## Which biaxial strain in the (0001) plane gives CoNi3 (R-3m) the wanted density of states near the Fermi level

The task is to find the biaxial strain in the (0001) plane that brings the density of states near the Fermi level of CoNi3 (R-3m) to 1.35 states/eV per atom within 0.01 states/eV per atom. I use PBEsol in Quantum ESPRESSO for each run. Only the following settings can be computed: -1.5, 0, +1.5 and +3 %.

At 0 % I obtain 1.23 states/eV per atom. The result falls short of the target. I do not yet know the direction, so I try -1.5 % next, giving 1.18 states/eV per atom. A linear estimate from the last two runs puts the target at about +3.6 %. I use the nearest setting, +3 %, and obtain 1.35 states/eV per atom. This is within the tolerance, so the search ends here after three runs.